You vary the biaxial strain in the (110) plane for Na3BrCl2 (I4/mmm) until its minimum direct gap comes to 5.32 eV within 0.01 eV. The calculations run in GPAW with r2SCAN+D3(BJ). A separate PBEsol relaxation fixed the crystal structures before this step. Only the settings 0, +1, +2 and +3 % are available for runs.

Run one uses 0 % and returns 5.51 eV.

The first value is too high, and the setting behind it already lies at the edge of the range. The remaining candidates all lie on one side, and +2 % comes next. It yields 5.38 eV.

A straight line through the two latest points meets the target at roughly +2.9 %. At +3 %, the nearest setting, the result is 5.32 eV.

The value is within the tolerance, and the search ends after three runs.

All runs from the steps above appear in the next table, in the order in which they were made.

```
strain (%)  minimum direct gap (eV)
0                              5.51
2                              5.38
3                              5.32
```